### Screening crystals that contain sulfur by transverse speed of sound

The question was which of 10 crystals that contain sulfur has a transverse speed of sound of 2.8 km/s, within 0.1 km/s. I calculated the transverse speed of sound one candidate at a time with MACE-MPA-0 in MACE 0.3.16. Earlier calculations already give the mean nearest-neighbour distance of every candidate, listed below.

```
candidate         mean nearest-neighbour distance (Å)
YTlSeS (R3m)                                    2.910
MgPb2Se2S (Immm)                                2.835
Na4ZnCdS4 (I222)                                2.561
Mg4ZnS5 (I4/m)                                  2.582
SiGeS2O2 (C2)                                   1.840
GaInCdS4 (P222)                                 2.382
MgPb3S4 (Pm-3m)                                 2.942
Nb5Se3S (Cm)                                    2.625
Zn2GaAgS4 (Ama2)                                2.341
CdHgS2 (P4/mmm)                                 2.774
```

Earlier results for crystals that contain sulfur show that those with a larger mean nearest-neighbour distance mostly have a lower transverse speed of sound, so I used that to guide the choice.

Starting with MgPb2Se2S, I got a transverse speed of sound of 1.9 km/s. With the result too low, GaInCdS4 came next because of its smaller mean nearest-neighbour distance (2.382 Å). It gave 2.1 km/s. Since the result was too low, I moved to a crystal with a smaller mean nearest-neighbour distance, SiGeS2O2 (1.840 Å), and got 2.8 km/s. This one fits, and the search ended after three runs.